# Search over strain along [100] under uniaxial stress for a set volume per atom of SiGeSn2 (Cm)

Question: at which strain along [100] under uniaxial stress does the volume per atom of SiGeSn2 (Cm) reach 27.84 Å³, within 0.01 Å³? Calculations with GFN1-xTB in tblite are used to find out. The available settings are -0.8, 0, +0.8 and +1.6 %, and no others can be run.

Run 1, at -0.8 %, yields 27.69 Å³. Stretching a crystal usually gives it more volume. With the value too low, that points to +0.8 % as the next setting. Result: 27.85 Å³. That is within the tolerance of the target, so the search stops here. Between the runs, the exact value of 27.84 Å³ would be hit at roughly +0.700 %.